# Mean nearest-neighbour distance of YBiO3 (P3m1) as a function of share of Y replaced by Lu

Calculations with SevenNet-0 in SevenNet are used to find the share of Y replaced by Lu that brings the mean nearest-neighbour distance of YBiO3 (P3m1) to 2.2959 Å within 0.0020 Å. Calculations are available only at the following settings: 0, 33.3, 66.7 and 100 %.

At 0 %, the initial run gives 2.3291 Å. The first run used the setting at one end of the available range, and its result was too high. Only settings on one side therefore remain, and the next run uses 66.7 %. It gives 2.3039 Å. A linear estimate from the last two runs places the target near 88 %. The run is therefore made at 100 %, the closest available setting, and gives 2.2954 Å. This meets the tolerance, and the search is complete after three runs.